Finding the biaxial strain in the (111) plane that gives HfS2 (Fd-3m) the wanted mean nearest-neighbour distance

For HfS2 (Fd-3m), we search for the biaxial strain in the (111) plane that gives a mean nearest-neighbour distance of 2.541 Å within 0.001 Å, calculating each setting with PBE in VASP 6.6.1. Keep in mind that calculations are available only at -2, -1, 0, +1 and +2 %, so the answer has to be one of these settings.

The first run, at 0 %, gives 2.554 Å. So far the result is too high. Recall that stretching a crystal usually moves its atoms apart. Following that, we try −1 % next and obtain 2.548 Å.

The linear estimate through the last two runs is about −2.2 %. At −2 %, the nearest setting available, the result is 2.541 Å. This meets the target of 2.541 Å within the tolerance, so no further runs are needed.